## Screening crystals that contain lithium by minimum direct gap

Our aim was to identify, among 9 crystals that contain lithium, a crystal with a minimum direct gap of 3.9 eV to within 0.1 eV. Each candidate's minimum direct gap was calculated in turn with PBE in GPAW. All calculations start from structures that had previously been relaxed with PBEsol.

For each candidate we already had the mean atomic mass, as shown in the following table.

```
candidate           mean atomic mass (u)
Li8SiO6 (P6_3cm)                   11.97
Rb2LiRhF6 (P-3m1)                  39.48
Li6InAuS4 (R-3)                    40.14
SrLi2SiO4 (P3_121)                 24.20
LiBeSb (P6_3mc)                    45.90
Li2NbBiO6 (R3)                     41.18
Li2GeO3 (Cmc2_1)                   22.42
LiVO3 (R-3)                        21.18
Li3AuH4O4 (Cm)                     23.82
```

For crystals that contain lithium, previous results indicate that the minimum direct gap tends to be smaller where the mean atomic mass is higher, and the choice of the next candidate followed this trend.

The search opened with Li6InAuS4, which gave 1.5 eV. This is too low, so we turned next to a crystal with a lower mean atomic mass, namely Li2GeO3, whose mean atomic mass is 22.42 u. It gave 3.9 eV. That matches the target of 3.9 eV, and the search was complete.